The question was which of 10 crystals of space group Immm has a bulk modulus of 235.16 GPa, within 8.00 GPa. The bulk modulus had to be calculated with PET-OMat-S in UPET for one candidate at a time.

From earlier calculations, the mean nearest-neighbour distance of every candidate is already known. The values are as follows.

```
candidate,mean nearest-neighbour distance (Å)
Zr2Ti2VN5,2.1641
GaIn2As2P,2.6938
W2MoSi6,2.6078
CoPt2Si6,2.3713
Sc2InN3,2.2489
Lu2Se3,2.7996
Ti3CN2,2.1310
TiIr2WO8,1.9937
Pd3Ir2,2.7070
WB4,1.8796
```

The search was guided by a trend seen in earlier results for crystals of space group Immm, namely that a larger mean nearest-neighbour distance mostly comes with a lower bulk modulus. For Ti3CN2, the first candidate, the result was 254.55 GPa. The result being too high, the next candidate was Sc2InN3, which has a larger mean nearest-neighbour distance (2.2489 Å). It gave 179.41 GPa. Joining the last two results by a straight line suggests a mean nearest-neighbour distance of about 2.1614 Å. I took Zr2Ti2VN5 (2.1641 Å), the nearest of those left, and obtained 242.08 GPa. This is the crystal I was looking for, so the search ends here.